I looked for the biaxial strain in the (111) plane that brings the volume per atom of Mg2AgAu (Heusler) to 16.340 Å³, within 0.070 Å³, using LDA in Quantum ESPRESSO 7.5 and trying one setting after another. The settings open to us are -3, -1.5, 0, +1.5 and +3 %, and no other values can be run.

The first run, at +1.5 %, gave 17.028 Å³. The value so far was too high, and since stretching a crystal usually gives it more volume, the next setting had to lie on the side that corrects this. I chose −1.5 %, which gave 16.346 Å³. Since this lies within the tolerance, the search was complete after two runs.